Crystals that contain arsenic: selection of a crystal with a given minimum direct gap

A crystal with a minimum direct gap of 1.382 eV, within a tolerance of 0.090 eV, is sought among 12 crystals that contain arsenic. Calculations are performed one crystal at a time, with TPSS in VASP. The geometries were taken from an earlier relaxation with PBEsol.

For guidance, the mean atomic mass of every candidate, known in advance, is tabulated below.

| candidate | mean atomic mass (u) |
|---|---|
| Al3As2P (P3m1) | 43.63 |
| BaAsBr (Cc) | 97.39 |
| AlGaSbAs (Pmm2) | 73.35 |
| LaAs3O8 (Cm) | 40.97 |
| Ga3AlAs4 (P3m1) | 66.98 |
| BaNi2As2O8 (R-3) | 40.97 |
| In3As2P (C222_1) | 87.55 |
| KNaMg2As2 (P4mm) | 43.42 |
| Ba10As5Br4Cl (R-3m) | 105.15 |
| Li6BiAsO8 (P2) | 28.35 |
| Al2GaAs3 (I-4m2) | 58.08 |
| Ag5AsS4 (Cmc2_1) | 74.25 |

The choice of candidates is guided by earlier results for crystals that contain arsenic, in which a higher mean atomic mass mostly goes with a smaller minimum direct gap.

The search begins with AlGaSbAs, giving 0.440 eV.

As the last result is too low, Al3As2P, with a lower mean atomic mass (43.63 u), was calculated next and gave 2.453 eV.

Joining the last two results by a straight line, the target corresponds to a mean atomic mass of approximately 59.44 u. The calculation for Al2GaAs3, the nearest remaining candidate at 58.08 u, gave 1.423 eV.

The target of 1.382 eV is thereby met within the tolerance, and this crystal is identified as the one sought.